Lattice parameter a of NaBiO2 (P4mm) versus pressure: search for a target value

For NaBiO2 (P4mm), the pressure giving a lattice parameter a of 4.128 Å (within 0.004 Å) is determined by PBE calculations in VASP. The available settings are limited to 0, 2.5, 5 and 7.5 GPa.

We start at 5 GPa and obtain 4.100 Å.

Because pressure usually shortens the lattice parameters, a value that is too low points to the next setting, 2.5 GPa. It gives 4.128 Å.

The result is within tolerance, which ends the search after two runs.